For LuYAl2O6 (P-3m1), the aim is to find the biaxial strain in the (0001) plane at which the minimum direct gap comes to 3.88 eV, within 0.01 eV, using PBE calculations in Quantum ESPRESSO 7.5. Only the settings -1, 0, +1 and +2 % were available for the runs.

At 0 %, the first run yields 4.00 eV.

Since the value is too high and one run alone cannot show the direction, a second run follows at -1 %, giving 4.07 eV.

Drawing a straight line through the last two results puts the target at about +1.7 %, so the next run is at +2 %, the nearest setting available. It gives 3.88 eV.

With this value inside the tolerance, the search is complete after three runs.